Finding the share of In replaced by Al that gives Ga2In3P5 (I-4m2) a set mean nearest-neighbour distance

At which share of In replaced by Al does Ga2In3P5 (I-4m2) reach a mean nearest-neighbour distance of 2.38 Å, within 0.01 Å? PET-OMAD-S calculations in UPET 0.3.1 answer this. Only the settings 0, 33.3, 66.7 and 100 % are available for runs.

First, at 33.3 %, the result is 2.42 Å.
Too high, and one run shows no direction, so a second run follows at 66.7 %: 2.38 Å.
This is within the tolerance of the target, so the search ends.